The aim is to find, among 12 crystals that contain nickel, one with a density of states near the Fermi level of 1.252 states/eV per atom to within 0.030 states/eV per atom. Each candidate is calculated in turn with v2-sregTM in VASP. The crystal structures had been relaxed with r2SCAN before these calculations. The following table gives the known mean atomic mass for all candidates.

| candidate | structure | mean atomic mass (u) |
|---|---|---|
| Ti2NiMo | Heusler | 63 |
| Mn4In5Ni | P4/mmm | 85 |
| Fe7Ni2 | P-31m | 56 |
| Ni3Sn | Fm-3m | 74 |
| Mn4Ga5Ni | P4/mmm | 63 |
| Mn4Al5Ni | P4/mmm | 41 |
| Co7Ni2 | P-31m | 59 |
| NiPd2Sn | Heusler | 98 |
| Ni2Rh7 | P-31m | 93 |
| NiPt | P4/mmm | 127 |
| Ni2Ir7 | P-31m | 163 |
| TiAl2NiCu4 | Pmmm | 52 |

For crystals that contain nickel, earlier results link a higher mean atomic mass to a higher density of states near the Fermi level in most cases. Candidates are picked with this in mind. The calculation for NiPt, the first candidate, yields a density of states near the Fermi level of 1.052 states/eV per atom. Since the value is below the target, we turn to Ni2Ir7, with a higher mean atomic mass of 163 u. It returns 1.240 states/eV per atom. With this, the crystal that was looked for is found.